**How the biaxial strain in its plane can bring MoSeS (single layer) to a wanted mean nearest-neighbour distance**

To find out at which biaxial strain in its plane the mean nearest-neighbour distance of MoSeS (single layer) equals 2.429 Å to within 0.002 Å, a series of PET-OMAD-S calculations was run in UPET. Only the settings 0, +1.2, +2.4 and +4.8 % were available for the runs.

Starting at +4.8 %, the calculation returns 2.463 Å. It is known that stretching a crystal usually moves its atoms apart. As the current value was too high, this pointed towards +2.4 %, and that run returned 2.445 Å.

A straight line through the last two runs reaches the target at about +0.3 %, so the next run was made at the nearest available setting, 0 %, which gives 2.428 Å. Since this result lies within the tolerance, the search was complete after three runs.